## Selecting from crystals of four elements by Young's modulus

The task was to identify, among 12 crystals of four elements, a crystal with a Young's modulus of 66.9 GPa ± 1.0 GPa. I calculated candidates one by one using Stillinger-Weber in LAMMPS 22 Jul 2025.

Earlier calculations provide the volume per atom for all candidates. I list them here.

```
candidate     structure  volume per atom (Å³)
Cd6Te4SeS            Cm                31.220
Zn2Hg3Se2S3          Cm                23.999
ZnCd4Se3S2         Imm2                25.473
Zn4Cd2Te3S3          Cm                25.529
Zn5CdTe3Se3        P31m                26.376
Zn3HgSe2S2         Pmm2                22.620
Zn2Hg3Te4Se        Imm2                30.353
Cd8Te3Se4S          R3m                29.553
Cd3TeSeS             Cc                28.607
Zn4Hg2SeS5         P3m1                21.831
Zn3Hg3Te4Se2         Cm                28.884
ZnCd3SeS3          Pmm2                24.293
```

I guide the choice by a trend seen in earlier results for crystals of four elements: those with a larger volume per atom mostly have a lower Young's modulus.

My first calculation was for Cd6Te4SeS. It gave 60.0 GPa. To bring the value up, I picked Cd8Te3Se4S, with a smaller volume per atom (29.553 Å³), and got 66.9 GPa. This is the crystal the search was meant to find, and no further candidates need checking.